Runs with PW91 in SIESTA were carried out on Al3GaO6 (Cm) to find the strain along [001] under uniaxial stress that gives a band gap of 3.49 eV, within 0.01 eV. For this question, results can be obtained at -0.8, 0, +0.8 and +1.6 % only.

A first run was made at +1.6 %, giving 3.40 eV. The first run used an extreme setting and gave too low a value. The search can therefore proceed in one direction only, and +0.8 % is selected next. The result is 3.45 eV.

According to a straight line through the last two points, the target lies at about +0.16 %. A run at the nearest setting, 0 %, yielded 3.49 eV. This agrees with the target of 3.49 eV within the tolerance. The search is therefore completed, after three runs.

All completed runs are given in the following table, listed in the order in which they were made.

| strain (%) | band gap (eV) |
|---|---|
| 1.6 | 3.40 |
| 0.8 | 3.45 |
| 0 | 3.49 |